KLiTa2O6 (R32): setting the density by changing the pressure

This search looks for the pressure at which the density of KLiTa2O6 (R32) comes to 7.372 g/cm³, within 0.020 g/cm³. Each run uses PBEsol in the unnamed code. Only the values 0, 2, 4 and 8 GPa can be sampled in the calculations.

A first run at 0 GPa yields 6.999 g/cm³. The value is too low at this point. We moved to 2 GPa, since pressure raises the density. The new value is 7.104 g/cm³. From a straight line through the last two points, the target lies at about 7.1 GPa. The run at 8 GPa gives 7.383 g/cm³. This value is close enough to the target. The search is complete after three runs.

The table below lists all runs in the order in which they were made.

| pressure (GPa) | density (g/cm³) |
|---|---|
| 0 | 6.999 |
| 2 | 7.104 |
| 8 | 7.383 |